## Finding the pressure that gives YS (rock salt) a chosen Drude plasma energy

For YS (rock salt), the Drude plasma energy is to reach 6.977 eV, within 0.005 eV. The pressure needed for this is found with PBEsol calculations in GPAW. The available runs are limited to 0, 0.5, 1 and 2 GPa.

A first run is made at 1 GPa. The result is 7.026 eV. This is above the target. A second run, at 0.5 GPa, is needed to find the direction. It gives 7.001 eV. A linear estimate from the last two runs puts the target near 0.02 GPa. The closest available setting is 0 GPa, which gives 6.976 eV. The result is close enough to the target. The search took three runs.